Calculations with PBE, performed in VASP 6.6.1, are used to determine the pressure at which Ru (hcp) attains a Fermi velocity of 6.90 ×10⁵ m/s, within 0.01 ×10⁵ m/s. Calculations can be carried out only at the following settings: 0, 2.5, 5, 7.5 and 10 GPa.

A first calculation at 5 GPa gives a value of 6.84 ×10⁵ m/s. This value is too low, and a single run does not show which way to go. A second run is therefore made at 0 GPa, giving 6.70 ×10⁵ m/s. The straight line through the two most recent points crosses the target at about 7.1 GPa. A run at 7.5 GPa, the nearest available setting, gives 6.90 ×10⁵ m/s. This satisfies the tolerance. In total the search comprised three runs.